This part asks at which biaxial strain in the (0001) plane the minimum optical phonon frequency of MgGeN2 (P3m1) comes to 160.06 cm⁻¹, with a tolerance of 0.40 cm⁻¹. To answer this, calculations were run with PBEsol in VASP. No settings other than -0.8, 0, +0.8 and +1.6 % can be used in the calculations.

At 0 %, the first calculation gives 153.93 cm⁻¹. This is too low, and one run alone does not show which way to go, so a second run is made at -0.8 %. It gives 151.51 cm⁻¹. From the last two runs, a straight line would reach the target near +2.03 %. Since the nearest available setting is +1.6 %, the next run uses it and gives 159.94 cm⁻¹. Since this lies within the tolerance, no further runs are needed.